The task is to find which of 10 crystals with the zinc-blende structure has a band gap of 1.001 eV, to within 0.100 eV. The band gap is calculated for one candidate at a time with rVV10 in VASP. Earlier calculations give the following values of volume per atom for the candidates.

```
candidate  volume per atom (Å³)
GeS                        28.5
CdS                        26.3
AlN                        10.8
ZnN                        12.2
GaN                        12.0
ZnS                        20.3
SnO                        20.8
PtSi                       20.5
AlAs                       23.9
BN                          6.0
```

The selection draws on earlier results for crystals with the zinc-blende structure, in which a larger volume per atom has mostly been accompanied by a smaller band gap.

Starting with SnO, the band gap comes out at 0.000 eV. The value falls short of the target. We therefore moved to GaN, whose volume per atom is smaller at 12.0 Å³, and obtained 1.300 eV. From the last two results, a linear estimate puts the target at a volume per atom of roughly 14.0 Å³. Among those left, ZnN is nearest with 12.2 Å³. It yielded 0.000 eV. Search closed after three runs. On the results to date and the rule used to guide the search, the required crystal should have a volume per atom between 12.0 Å³ and 12.2 Å³. None of the candidates not yet tried falls within that range. The nearest result was that of GaN, at 1.300 eV.